Among 11 antimony-doped crystals that contain tellurium, we look for one whose maximum gap near the Fermi level comes to 0.90 eV, with a tolerance of 0.01 eV. We compute the maximum gap near the Fermi level candidate by candidate, using r2SCAN+rVV10 in VASP.

Each candidate's distance to the site's neighbours is known from earlier calculations. The values are as follows.

```
candidate  crystal structure                      defect  mean distance to neighbours (Å)
GeBi2Te4                R-3m  Sb-doped, cell of 28 atoms                            3.004
ScGeBiTe4                R3m  Sb-doped, cell of 28 atoms                            3.086
MoTe2               P6_3/mmc  Sb-doped, cell of 24 atoms                            2.736
W4TeSe7                 P3m1  Sb-doped, cell of 36 atoms                            2.737
WMoTeSe3                P3m1  Sb-doped, cell of 24 atoms                            2.687
Sc4GeTe7               P-3m1  Sb-doped, cell of 36 atoms                            2.981
W2Te2SeS                P3m1  Sb-doped, cell of 24 atoms                            2.773
WTe2                P6_3/mmc  Sb-doped, cell of 24 atoms                            2.735
Cd3HgTe4                 R3m  Sb-doped, cell of 32 atoms                            2.738
Ge4SnTe4S                R3m  Sb-doped, cell of 30 atoms                            2.769
Sc2Ge2Te5              P-3m1  Sb-doped, cell of 36 atoms                            2.860
```

For antimony-doped crystals that contain tellurium, earlier results link a larger distance to the site's neighbours to a larger maximum gap near the Fermi level in most cases, and this guides the choice.

We begin the search with Sb-doped Cd3HgTe4. Its maximum gap near the Fermi level comes out as 0.40 eV. This is below the target, so we pick a crystal with a larger distance to the site's neighbours next: Sb-doped ScGeBiTe4, with a distance to the site's neighbours of 3.086 Å. It gives 0.90 eV. This matches 0.90 eV within the tolerance, so the search ends here after two runs.